**Finding the biaxial strain in the (0001) plane at which MgTe (wurtzite) reaches the wanted volume per atom**

You want to know what biaxial strain in the (0001) plane brings the volume per atom of MgTe (wurtzite) to 34.951 Å³, give or take 0.060 Å³. I find out with PET-OMat-S in UPET. Keep in mind that the setup allows -1, 0, +1 and +2 % and nothing else.

My first run is at 0 %. It gives 34.522 Å³.

The value so far is too low. Since stretching a crystal usually gives it more volume, I move to +1 %, which gives 34.940 Å³.

It falls within the tolerance, which ends the search after two runs.